### Which of the films with (11-20) faces that contain selenium has the wanted minimum direct gap

We seek, among 13 films with (11-20) faces that contain selenium, a crystal whose minimum direct gap is 0.893 eV, to within 0.090 eV. Candidates are calculated one after another with PBEsol in VASP.

The mean nearest-neighbour distance of each candidate has been calculated before. The table that follows reports these results.

| candidate | crystal structure | film | mean nearest-neighbour distance (Å) |
|---|---|---|---|
| Pb5Se2S3(11-20) | R-3m | 8.5 Å | 2.76 |
| Mg2Zn3Se2S3(11-20) | R3m | 3.9 Å | 2.32 |
| GeSb2Se4(11-20) | R-3m | 3.9 Å | 2.51 |
| Mg3TeSeS(11-20) | P3m1 | 4.2 Å | 2.47 |
| Cd5Te2SeS2(11-20) | R3m | 8.7 Å | 2.56 |
| SnPbSe2(11-20) | R-3m | 4.3 Å | 2.76 |
| Ge4SnTe4Se(11-20) | R3m | 4.2 Å | 2.71 |
| Sn2SeS(11-20) | R-3m | 8.3 Å | 2.67 |
| Cd2HgSeS2(11-20) | P3m1 | 6.3 Å | 2.51 |
| Pb2TeSe(11-20) | R-3m | 8.9 Å | 2.90 |
| MgCdSeS(11-20) | R3m | 4.2 Å | 2.43 |
| CdHg2Se3(11-20) | P3m1 | 8.7 Å | 2.59 |
| Cd4Te2SeS(11-20) | R3m | 11.0 Å | 2.63 |

Among films with (11-20) faces that contain selenium, a larger mean nearest-neighbour distance has in earlier results mostly gone together with a smaller minimum direct gap. The search draws on this tendency. Starting with Mg2Zn3Se2S3(11-20), we obtain 2.915 eV. The next candidate, Ge4SnTe4Se(11-20), has a larger mean nearest-neighbour distance of 2.71 Å, since the last result was too high. It gives 0.579 eV. The last two results define a straight line. It reaches the target at a mean nearest-neighbour distance of roughly 2.66 Å, so Sn2SeS(11-20), at 2.67 Å, is next. Its value is 0.818 eV. This value is close enough to the target of 0.893 eV. The search among the crystals ends here.